The task is to find the strain along [010] under uniaxial stress at which the transverse strain of Fe2Ni3Ru3 (Pmmm) reaches 1.0 %, within 0.1 %. This is answered by calculations with PET-OMat-S in UPET 0.3.1. A run may be performed at each of the settings -2.4, -1.2, +1.2 and +2.4 %, but at no other setting.

The search begins at +1.2 %, where the result is −0.4 %. With the value too low, the choice of the next setting follows from physics: a crystal that is stretched in one direction usually shrinks across it. The run at −2.4 % gives 1.0 %. The result agrees with the target of 1.0 % within the tolerance, so the search is complete after two runs.